**Screening crystals that contain oxygen for a chosen value of band gap**

Which of these 15 crystals that contain oxygen has a band gap of 5.10 eV, within 0.20 eV? I answered this with HSE06 calculations in VASP 6.6.1, one candidate after another.

The formation energy of each candidate is known from earlier calculations:

```
candidate                  formation energy (eV/atom)
BaCaSn2O6 (P4/mmm)                              −2.24
SiO2 (fluorite)                                 −1.59
Cd3SnO (Pm-3m)                                  −0.12
ZrO2 (I4_1/amd)                                 −3.64
CaHf2PbO6 (Imm2)                                −3.09
InBiO3 (R3c)                                    −1.38
NbBiO4 (I4_1/a)                                 −2.18
ScNbO4 (I4_1/a)                                 −3.24
Ca8Bi3PO2 (Amm2)                                −1.65
SrZnO2 (Cmcm)                                   −2.17
Ca6SiSnO2 (Fm-3m)                               −1.59
CeO2 (fluorite)                                 −3.75
CaSn2O5 (C2/c)                                  −2.00
Li6PBrO5 (F-43m)                                −2.29
TiGeO3 (cubic perovskite)                       −2.04
```

For crystals that contain oxygen, earlier results suggest that the band gap is mostly smaller when the formation energy is higher. I pick the next candidate with this in mind.

The first candidate is Cd3SnO, and its band gap comes out as 0.00 eV. The value falls short, so the next candidate is CaHf2PbO6, with the lower formation energy of −3.09 eV/atom. I get 4.51 eV. Going by a straight line through the last two results, the target lies near a formation energy of −3.48 eV/atom. The closest remaining candidate is ZrO2, at −3.64 eV/atom, which gives 5.59 eV. Drawing a straight line through the two most recent results, the target corresponds to a formation energy of roughly −3.39 eV/atom. Of the candidates left, ScNbO4 (−3.24 eV/atom) is nearest, and its result is 5.05 eV. This is the crystal I was looking for.